The aim is to find, among 13 cadmium-doped crystals, a crystal whose substitution energy is 0.9 eV to within 0.1 eV. Each candidate is calculated in turn with MACE-MPA-0 using MACE 0.3.16.

Here are the values of distance to the site's neighbours for the candidates, all from earlier calculations:

<table>
<tr><th>candidate</th><th>crystal structure</th><th>defect</th><th>mean distance to neighbours (Å)</th></tr>
<tr><td>Zn2Al7</td><td>P-31m</td><td>Cd-doped, cell of 27 atoms</td><td>2.90</td></tr>
<tr><td>AlGaIn2O6</td><td>P-6m2</td><td>Cd-doped, cell of 40 atoms</td><td>2.18</td></tr>
<tr><td>Ni</td><td>fcc</td><td>Cd-doped, cell of 27 atoms</td><td>2.57</td></tr>
<tr><td>AlIn3P4</td><td>P-42m</td><td>Cd-doped, −2.4% biaxial strain in the (001) plane, cell of 32 atoms</td><td>2.56</td></tr>
<tr><td>ZrAl2</td><td>P6_3/mmc</td><td>Cd-doped, cell of 36 atoms</td><td>2.69</td></tr>
<tr><td>TaInSi2O8</td><td>I-4m2</td><td>Cd-doped, cell of 48 atoms</td><td>2.34</td></tr>
<tr><td>Ga2CuAgSe4</td><td>I-4</td><td>Cd-doped, cell of 32 atoms</td><td>2.68</td></tr>
<tr><td>MgB2</td><td>P6/mmm</td><td>Cd-doped, cell of 24 atoms</td><td>2.55</td></tr>
<tr><td>ZnS</td><td>R3m</td><td>Cd-doped, cell of 30 atoms</td><td>2.53</td></tr>
<tr><td>Li2ZnSnSe4</td><td>I-4</td><td>Cd-doped, cell of 32 atoms</td><td>2.67</td></tr>
<tr><td>Ga2In3As2P3</td><td>R3m</td><td>Cd-doped, cell of 30 atoms</td><td>2.61</td></tr>
<tr><td>NbAlWC</td><td>P6_3mc</td><td>Cd-doped, cell of 32 atoms</td><td>2.98</td></tr>
<tr><td>AlGaGeO5</td><td>Pc</td><td>Cd-doped, cell of 32 atoms</td><td>2.27</td></tr>
</table>

For cadmium-doped crystals, earlier results show that the substitution energy is mostly lower where the distance to the site's neighbours is larger, so the search follows that trend. First up is Cd-doped AlIn3P4, with a result of 1.2 eV. As the result lies above the target, the search continues with Cd-doped Ga2In3As2P3, where the distance to the site's neighbours is larger at 2.61 Å, and obtains 0.4 eV. The last two results, joined by a straight line, suggest a distance to the site's neighbours of about 2.58 Å. That makes Cd-doped Ni the next choice, with 2.57 Å, and it returns 1.0 eV. This is the crystal we were looking for, so the search stops here.